Search for a given minimum direct gap among crystals that contain zinc

The search looked for a minimum direct gap of 3.390 eV, within 0.100 eV, among 9 crystals that contain zinc. Each candidate was calculated in turn in SIESTA at the LDA level. All crystals were taken in structures that had already been relaxed with r2SCAN.

The candidates are listed below with their known mean atomic mass.

\begin{tabular}{lr}
\hline
candidate & mean atomic mass (u) \\
\hline
ZnCO3 (R-3c) & 25.1 \\
Mg2Zn3O5 (Imm2) & 32.5 \\
Zn2Hg2SeS3 (P3m1) & 88.4 \\
ScZn4AlO7 (P6\_3/mmc) & 34.3 \\
Na2ZnSiO4 (C222\_1) & 25.4 \\
MgZn2Cd2Te5 (R3m) & 101.8 \\
CaZn2O3 (P3m1) & 36.5 \\
ZnAlGaS4 (I-4) & 41.5 \\
Mg3Zn5S8 (Pm) & 41.0 \\
\hline
\end{tabular}

The choice of candidates followed earlier results for crystals that contain zinc, in which a higher mean atomic mass mostly came with a smaller minimum direct gap.

ScZn4AlO7 was calculated first. Its minimum direct gap was 2.062 eV.

The result was too low, so a crystal with a lower mean atomic mass was taken next: ZnCO3, whose mean atomic mass is 25.1 u. It gave 4.793 eV.

A straight line through the last two results put the target at a mean atomic mass of about 29.8 u. Of the remaining candidates, Mg2Zn3O5 came nearest, at 32.5 u, and it gave 1.590 eV.

From the last two results, a straight line gave a mean atomic mass of about 28.3 u for the target. Na2ZnSiO4, at 25.4 u, was the nearest remaining crystal and gave 3.351 eV.

As this crystal met the target of 3.390 eV, it was taken as the result of the search.